## Mean nearest-neighbour distance of Ga4SbAs3 (Cm) as a function of strain along [001] under uniaxial stress

The aim is the strain along [001] under uniaxial stress giving Ga4SbAs3 (Cm) a mean nearest-neighbour distance of 2.4606 Å, within 0.0010 Å, found by LDA calculations in SIESTA. Values exist only at -1.5, 0, +1.5 and +3 %, with no intermediate settings.

At +1.5 % the result is 2.4744 Å. The value so far is too high. Since stretching a crystal usually moves its atoms apart, the next run uses -1.5 %, which gives 2.4607 Å. The result matches the target of 2.4606 Å within the tolerance, so the search ends after two runs.